The question is at which pressure the mean nearest-neighbour distance of Mg (hcp) reaches 3.191 Å, within 0.002 Å. Calculations with RPBE in VASP answer it. Runs are available only at 0, 0.5, 1 and 1.5 GPa.

The search starts at 0 GPa. The result is 3.206 Å. So far the result is too high. Because pressure usually brings the atoms closer together, the search moved to 1 GPa. That run gave 3.177 Å. A straight line through the last two results meets the target near 0.52 GPa. The run at 0.5 GPa gives 3.191 Å. This is within the tolerance of the target, so the search stops.